## The biaxial strain in the (0001) plane that gives ScGe2BiTe5 (P3m1) a chosen volume per atom

Task: find the biaxial strain in the (0001) plane at which the volume per atom of ScGe2BiTe5 (P3m1) reaches 29.371 Å³, within 0.050 Å³. Calculations with rev-vdW-DF2 in VASP answer this. Runs are possible only at -3, -2, -1 and 0 %.

At 0 %, the first result is 29.722 Å³. So far the result is too high, and stretching a crystal usually gives it more volume. That points to -1 %, which gives 29.364 Å³. Close enough to 29.371 Å³. The search stops after two runs.